At what pressure does the volume per atom of W2N3 (P6_3/mmc) come to 11.361 Å³? A result within 0.030 Å³ is accepted, and each run is made with rVV10 in the unnamed plane-wave code. Calculations can be carried out at the following settings only: 0, 1.5, 3, 4.5 and 6 GPa.

A first run is made at 0 GPa, and a value of 11.524 Å³ is obtained. It is known that pressure lowers the volume per atom. With the current value too high, the setting is therefore moved to 1.5 GPa, and 11.356 Å³ is obtained. The required value, 11.361 Å³, is reproduced within the tolerance, and the search is concluded. From interpolation between the runs, the setting for exactly 11.361 Å³ is estimated to be about 1.46 GPa.